Finding a target shear modulus among crystals of space group Cmmm that contain platinum

In this part I wanted to find out which of 8 crystals of space group Cmmm that contain platinum has a shear modulus of 57.40 GPa, within 1.00 GPa. I calculated the shear modulus for one candidate at a time with EAM in LAMMPS.

For each candidate, the mean nearest-neighbour distance is known from earlier calculations, as shown in the following table.

| candidate | mean nearest-neighbour distance (Å) |
|---|---|
| FeNi2Pt | 2.521 |
| Al14NiPt | 2.786 |
| Fe4Co5Pt | 2.441 |
| Fe2Ni5Pt | 2.486 |
| Fe2PdPt | 2.624 |
| Cu5AgPt2 | 2.570 |
| Fe2Ni9Pt | 2.474 |
| Fe2Co3Pt | 2.428 |

I chose the next candidate based on earlier results for crystals of space group Cmmm that contain platinum, where a larger mean nearest-neighbour distance usually comes with a lower shear modulus. The search started with Al14NiPt, whose shear modulus turned out to be 36.89 GPa. Since the result was below the target, I moved to a smaller mean nearest-neighbour distance and tried Fe2PdPt (2.624 Å), which gave 58.09 GPa. That meets the target of 57.40 GPa within the tolerance, so this is the crystal I wanted, found after two runs.